# Searching crystals that contain aluminium for a target effective electron mass

Which of 12 crystals that contain aluminium has an effective electron mass of 0.659 mₑ, within 0.030 mₑ? To find out, we calculate the effective electron mass with r2SCAN in VASP 6.6.1 for one candidate after another. We already have the minimum direct gap of every candidate from earlier calculations. These values are:

```
candidate    structure  minimum direct gap (eV)
Al4As2PN            Cm                      0.4
Al3Ga2Sb4As       Imm2                      0.9
YSc2AlN4         I-4m2                      0.8
Al2GaSb3          Imm2                      1.3
Sc5AlInN7           Cm                      1.5
MgZrAl2O6       P4/mmm                      3.1
Sr2NbAlO6       P4/mmm                      1.4
Al4Br7            R-3m                      2.8
AlIn4As5           R3m                      0.4
Sc3Al2GaN6        Amm2                      2.2
AlGa2SbAs2          Pm                      0.6
Sc3Al2BN6         Amm2                      1.5
```

In earlier results for crystals that contain aluminium, the effective electron mass was mostly larger when the minimum direct gap was larger. The next candidate is chosen with this in mind.

Starting with MgZrAl2O6, we obtain 0.711 mₑ. The value is too high, which points to a smaller minimum direct gap. The next choice, Sc3Al2GaN6 at 2.2 eV, yields 0.656 mₑ. The search therefore ends with this crystal.